## Adjusting biaxial strain in the (001) plane to reach a chosen volume per atom in MoSiGe (I4mm)

I wanted to find the biaxial strain in the (001) plane at which the volume per atom of MoSiGe (I4mm) reaches 14.44 Å³, within 0.07 Å³, using LDA calculations in CP2K. The available settings are limited to -3, -1.5, 0, +1.5 and +3 %, and I have no runs at any other value.

At 0 %, the first result was 13.80 Å³.

So far the result is too low. It is known that stretching a crystal usually gives it more volume. On that basis I continued with +3 %, which gave 14.48 Å³.

The result lies within the tolerance of the target, so no further runs are needed.

The exact target of 14.44 Å³ corresponds to roughly +2.82 %, interpolated between the runs.